Matching a wanted minimum direct gap within a set of crystals that contain sulfur

We looked for a crystal with a minimum direct gap of 1.66 eV, within 0.06 eV, among 11 crystals that contain sulfur. Each candidate was calculated in turn with LDA in SIESTA 5.4.2. The crystal structures had been relaxed beforehand with PBE. Already known for all candidates was the mean atomic mass, as shown in the following table.

```
candidate	mean atomic mass (u)
BaFe2S4 (I4/m)	54
Cd2SeS (P3m1)	84
ZnCdSeS (P3m1)	72
BaPt2S3 (P4_12_12)	104
SrSnS3 (Pnma)	61
MgZn4S5 (R3m)	45
Pb6Te2SeS3 (P2/m)	139
Zn4CdS5 (I-4m2)	53
Li3PS4 (I-42m)	23
HfTiPb2S6 (Pmm2)	83
In2HgS4 (P-42m)	80
```

Earlier results for crystals that contain sulfur had shown that those with a higher mean atomic mass mostly had a smaller minimum direct gap, and this guided the choice. For SrSnS3, the first candidate, the minimum direct gap was 0.71 eV. Since the result was too low, the search moved to Li3PS4, a crystal with a lower mean atomic mass of 23 u. Its value was 2.66 eV. A straight line through the last two results put the target at a mean atomic mass of about 42 u. Of the candidates left, MgZn4S5 came nearest, at 45 u, and it gave 2.14 eV. As the value was above the target, BaFe2S4 was calculated next, having a higher mean atomic mass, 54 u. It gave 0.56 eV. By a linear estimate through the last two results, the target lay at a mean atomic mass of about 48 u. Of those not yet calculated, Zn4CdS5, at 53 u, came closest. It gave 1.68 eV. This result met the target of 1.66 eV within the tolerance, so the crystal sought had been identified after five runs.